At which strain along [100] under uniaxial stress does the band gap of SiO2 (rutile) come to 6.48 eV, within 0.01 eV? We answer this with calculations using SCAN in VASP. We restrict the calculations to the settings -3, -2, -1 and 0 %, since the setup admits no others.

We start at -1 % and obtain 6.54 eV. We are above the target and do not yet know the direction, so we probe -3 %. The result is 6.69 eV. A straight line through the two latest runs points to about -0.2 %. The closest available setting, 0 %, returns 6.48 eV. That meets the tolerance, so no further run is needed.